The density of GaAsO4 (P3_121) is to be brought to 4.078 g/cm³, with a tolerance of 0.010 g/cm³, by varying the biaxial strain in the (11-20) plane. All values are obtained from PBE calculations in VASP 6.6.1. It is assumed that runs are possible at -3, -1.5, 0, +1.5 and +3 % and at no other settings.

At 0 %, the calculation yields 3.936 g/cm³.

It is known that stretching a crystal usually lowers its density. With the current value too low, the setting is therefore moved to −3 %, and 4.076 g/cm³ is obtained.

Since this lies within the tolerance, no further run is needed.